Sought: a crystal among 14 crystals of space group C2 whose density is 12.7 g/cm³, within 0.4 g/cm³. The density is obtained with PBEsol in GPAW, for one candidate at a time. The following table gives the known mean atomic mass of each candidate.

| candidate | mean atomic mass (u) |
|---|---|
| Te2Se | 111 |
| Zn2Si2AsP3 | 44 |
| HfSnSe2S2 | 87 |
| CdHg2S3 | 102 |
| Li3AgPt2H4 | 52 |
| Cu3Au2Sn | 117 |
| TiGeO4 | 31 |
| ZrHfSi3Ge | 71 |
| Ga2In2SbAs2P | 84 |
| W2MoSi4Ge2 | 80 |
| TiTa2Si3Ge3 | 79 |
| BiSbS3 | 85 |
| LaScSi2O7 | 32 |
| RhRu | 102 |

For crystals of space group C2, earlier results indicate that the mean atomic mass and the density mostly rise together. Candidates were therefore chosen on this basis.

First, W2MoSi4Ge2 is calculated, giving a density of 9.6 g/cm³.

With the result too low, Te2Se is taken next, as its mean atomic mass of 111 u is higher. It gives 6.5 g/cm³.

The result for Te2Se has moved away from the target, against the rule of thumb, so the mean atomic mass is not all that counts. The search is continued. A crystal with a higher mean atomic mass is required, as the last value is too low. Cu3Au2Sn, whose mean atomic mass is 117 u, yields 12.8 g/cm³.

The target of 12.7 g/cm³ is matched within the tolerance by this crystal, and the search was closed after three runs.